### Finding the shear strain between [001] and [010] at which Zn2SiGeN4 (P2_1) reaches a target minimum direct gap

To answer at which shear strain between [001] and [010] the minimum direct gap of Zn2SiGeN4 (P2_1) reaches 2.668 eV within 0.003 eV, runs with PBEsol in VASP are carried out. Within this work, runs are possible at 0, +2.25, +4.5 and +6.75 % and at no other settings.

The first run, at +4.5 %, gives 2.606 eV. This is too low, and a single run does not show which way to go, so a second run is made at +2.25 %. It gives 2.658 eV. Since the last step did not go far enough, 0 % comes next, giving 2.675 eV. Between the neighbouring settings 0 % and +2.25 %, the results bracket the target of 2.668 eV without either falling inside the tolerance. The search therefore finds no suitable setting. Closest is 0 %, which gives 2.675 eV, and a straight line between the two results meets the target at about +0.9 %.